We seek, among 9 crystals that contain silicon, a crystal whose minimum direct gap is 2.10 eV, to within 0.20 eV. Candidates are calculated one after another with revPBE in ABINIT 10.8.3. The following table gives the mean nearest-neighbour distance of the candidates. The values come from earlier calculations.

| candidate | structure | mean nearest-neighbour distance (Å) |
|---|---|---|
| SiO2 | Fd-3m | 1.62 |
| Hf5SiN8 | F-43m | 2.02 |
| SiC | zinc blende | 1.90 |
| ZnSiN2 | R3m | 1.79 |
| SiSn | zinc blende | 2.65 |
| SiGe5N8 | F-43m | 1.91 |
| SiO2 | I4_1/amd | 1.77 |
| SiO2 | rutile | 1.77 |
| MgSiN2 | P3m1 | 1.80 |

Among crystals that contain silicon, a larger mean nearest-neighbour distance has in earlier results mostly gone together with a smaller minimum direct gap. The search draws on this tendency.

A first calculation for SiO2 (rutile) gives a minimum direct gap of 5.06 eV.

Since the value is too high, the next candidate should have a larger mean nearest-neighbour distance. For Hf5SiN8 (2.02 Å), the result is 1.19 eV.

A linear estimate gives a mean nearest-neighbour distance of about 1.96 Å for the target. Of the candidates left, SiGe5N8 lies closest, at 1.91 Å. It gives 1.97 eV.

The tolerance is satisfied. The search ends with this crystal.